A search over biaxial strain in the (001) plane for a chosen Fermi velocity of CrRh3 (Cu3Au type)

For CrRh3 (Cu3Au type), the question was at which biaxial strain in the (001) plane its Fermi velocity would equal 4.758 ×10⁵ m/s, to within 0.010 ×10⁵ m/s. Runs with PBEsol in GPAW 26.7.0 were made to answer it. The calculations were restricted to the settings -2, -1, 0, +1 and +2 %, and no other values were accessible.

Starting at −1 %, the first result was 4.961 ×10⁵ m/s. Too high a value had been obtained, and with only one run the direction was unclear. At −2 %, the second run gave 4.981 ×10⁵ m/s. Since the last step had led away from the target, the search turned to the other side, to 0 %, which gave 4.919 ×10⁵ m/s. The change had been in the right direction but too small, so +1 % was tried next and gave 4.850 ×10⁵ m/s. A straight line through the last two runs reached the target at about +2.3 %. The nearest available setting was +2 %, which gave 4.757 ×10⁵ m/s. This met the target within the tolerance, which concluded the search.